Picking one of the crystals of four elements by its effective hole mass

Here we search 12 crystals of four elements for an effective hole mass of 1.732 mₑ. The tolerance is 0.200 mₑ. We calculate one candidate after the other with PW91 in SIESTA. The table below lists the band gap for every candidate, taken from earlier calculations.

```
candidate	structure	band gap (eV)
MgZn3Cd2O6	Cm	0.68
Si2GeCO8	C2	4.14
MgCd4SeS4	R3m	0.95
Sc2AlBiO6	R32	1.60
GaInCu2O4	P2/m	0.33
Li2TaNbO6	R-3	2.67
Sr6AlGaN6	P-6	0.55
Li2Al3AuO6	C2/m	2.40
MgCd4Te2Se3	R3m	0.36
Al2GaSb2As	Pm	0.34
YTi2CuO6	Pmn2_1	0.91
HfGeSn2O8	Immm	0.82
```

We can lean on earlier results for crystals of four elements. In those, crystals with a larger band gap mostly had a larger effective hole mass. The choice follows this trend.

We start with MgCd4Te2Se3. The result is 0.211 mₑ. This is too low, so we go to a crystal with a larger band gap. That is Sc2AlBiO6, with 1.60 eV. Its result is 4.081 mₑ. Draw a straight line through the last two results. It reaches the target near a band gap of 0.85 eV. The closest remaining candidate is HfGeSn2O8 (0.82 eV), and it gives 1.708 mₑ. It meets the target within the tolerance. We have found our crystal.